# A screen of crystals that contain titanium for a desired maximum zone-centre phonon frequency without LO shift

Calculations with MACE-MPA-0 in MACE 0.3.16 are used to search 10 crystals that contain titanium for one whose maximum zone-centre phonon frequency without LO shift comes to 248.9 cm⁻¹, allowing a deviation of 20.0 cm⁻¹, with one candidate calculated at a time.

For all candidates the mean atomic mass is known in advance, as the following table shows.

| candidate | structure | mean atomic mass (u) |
|---|---|---|
| TiTeO4 | Cmmm | 40 |
| HfTi2NiSi4 | Pm | 56 |
| Ti2CoNiO6 | R3 | 31 |
| Ti2Cd | I4/mmm | 69 |
| Ca3Ti2SnO9 | Cm | 32 |
| TiTaSn2O6 | P4/mmm | 56 |
| Ti2CuRh | P4/mmm | 66 |
| TiCdPd2 | P4/mmm | 93 |
| TiPdSi | P4/nmm | 61 |
| Ti2CdHg | Heusler | 102 |

Earlier results for crystals that contain titanium show that those with a higher mean atomic mass mostly have a lower maximum zone-centre phonon frequency without LO shift, and this trend guides the choice of candidates.

The search begins with HfTi2NiSi4, whose maximum zone-centre phonon frequency without LO shift comes out as 400.8 cm⁻¹.

With the value too high, the next choice is Ti2Cd, which has a higher mean atomic mass of 69 u and gives 264.9 cm⁻¹.

This is accordingly the crystal that the search set out to find.